It was to be determined which of 11 crystals of space group C2/m that contain oxygen has a volume per atom of 10.720 Å³ within 0.200 Å³. Candidates were calculated one after the other using VASP 6.6.1 at the PBE level. Known values of the mean atomic mass for the candidates are listed as follows.

```
candidate   mean atomic mass (u)
Mg2SiSn2O8                  34.0
NaCrO2                      26.7
Ca2HfTeO6                   48.2
Ge3SnO8                     38.7
Sr3CdFe2O6                  48.6
BaSnP2O8                    37.2
LuMnAg2O4                   63.7
Ta6O13                      68.1
NbV2IrO8                    42.9
Ba2SO5                      48.3
MgNiPd2O4                   45.0
```

The selection is guided by earlier results for crystals of space group C2/m that contain oxygen, in which a higher mean atomic mass mostly went with a larger volume per atom. MgNiPd2O4 was calculated first, yielding a volume per atom of 11.287 Å³. Since the last result was too high, a candidate with a lower mean atomic mass was taken. For NbV2IrO8 (42.9 u), 10.760 Å³ was obtained. This crystal is therefore the one that was sought, and the search is ended.